# Screening films with (110) faces by electron affinity

The search covers 8 films with (110) faces, looking for an electron affinity of 2.3 eV give or take 0.1 eV. Each candidate is calculated in turn, with PBE+D3(BJ) in SIESTA. The mean nearest-neighbour distance of every candidate is already known from earlier calculations. The values are these.

```
candidate	crystal structure	film	mean nearest-neighbour distance (Å)
Rb2KCl3(110)	–	8 Å, Rb at the surface	3.309
CaGeN2(110)	I-42d	3.8 Å	1.947
AlP(110)	zinc blende	9.7 Å	2.355
KCl(110)	–	8 Å, K at the surface	3.247
Li2O(110)	antifluorite	11.5 Å	1.959
Ba2AgSb(110)	Heusler	11.8 Å	3.500
InP(110)	zinc blende	8.3 Å	2.558
KNa2Cl3(110)	–	8 Å, Na at the surface	3.064
```

Among films with (110) faces, a larger mean nearest-neighbour distance has mostly gone with a smaller electron affinity in earlier results. The search uses this as a guide, within films with (110) faces.

First candidate: AlP(110). It gives 4.6 eV.

That is too high, so next comes a crystal with a larger mean nearest-neighbour distance: Rb2KCl3(110), at 3.309 Å. It gives 0.3 eV.

Since the value is too low, InP(110) is chosen for its smaller mean nearest-neighbour distance of 2.558 Å. Its result is 3.7 eV.

Too high. The next candidate should have a larger mean nearest-neighbour distance, so KNa2Cl3(110) (3.064 Å) is tried. It gives 2.3 eV.

This is the crystal in question, and the search ends.